Using GPAW with r2SCAN+D3(BJ), the electron affinity is calculated for one candidate at a time, to find which of 10 sheets that contain bismuth has a value of 4.36 eV, within 0.03 eV. For each candidate, the mean nearest-neighbour distance has been calculated before, and the values are given in the table below.

<table>
<tr><th>candidate</th><th>form</th><th>mean nearest-neighbour distance (Å)</th></tr>
<tr><td>BiSbTeSe2</td><td>single layer</td><td>2.895</td></tr>
<tr><td>BiSbTe3</td><td>single layer</td><td>3.050</td></tr>
<tr><td>Bi2S3</td><td>parallel, S over a deeper S</td><td>2.773</td></tr>
<tr><td>BiClO</td><td>2 layers</td><td>2.559</td></tr>
<tr><td>BiSbTe2Se</td><td>single layer</td><td>2.971</td></tr>
<tr><td>SrBiS2F</td><td>2 layers</td><td>2.551</td></tr>
<tr><td>Bi2TeSe2</td><td>parallel, Se over Se</td><td>2.937</td></tr>
<tr><td>Bi2Se3</td><td>3 layers</td><td>2.895</td></tr>
<tr><td>Bi2Te3</td><td>single layer</td><td>3.092</td></tr>
<tr><td>Bi2Te2S</td><td>single layer</td><td>3.014</td></tr>
</table>

Among sheets that contain bismuth, the electron affinity has mostly been found to decrease as the mean nearest-neighbour distance becomes larger in earlier results, so this helped decide which candidate to try next.

1. For the first candidate, Bi2TeSe2, the calculated electron affinity is 4.67 eV.
2. This is too high, so the next candidate has a larger mean nearest-neighbour distance: Bi2Te3, with 3.092 Å. It gives 4.32 eV.
3. The last two results give a straight line. The target lies at a mean nearest-neighbour distance of about 3.074 Å. Of the candidates left, BiSbTe3 is closest (3.050 Å). It gives 4.24 eV.
4. The result for BiSbTe3 does not follow the rule of thumb and lies further from the target. This means that other things besides the mean nearest-neighbour distance play a part, and the search goes on. Since the result is below the target, a crystal with a smaller mean nearest-neighbour distance is chosen next. This is BiSbTe2Se, whose mean nearest-neighbour distance is 2.971 Å, and it gives 4.34 eV.

The result is within the tolerance, which means this crystal is the answer, found after four runs.